Question: at which pressure does the lattice parameter c of Sc2Ge2O7 (C2/m) reach 4.89 Å, within 0.01 Å? Calculations with BEEF-vdW in VASP answer it. Runs are possible only at 0, 3, 6, 9 and 12 GPa.

The first run, at 6 GPa, gives 4.92 Å. Because pressure usually shortens the lattice parameters, a value that is too high calls for a step toward 12 GPa. That run yields 4.86 Å. The last two runs, joined by a straight line, point to about 9.0 GPa. The next run, at 9 GPa, the nearest available setting, gives 4.89 Å. The value falls within the tolerance. No further run is needed.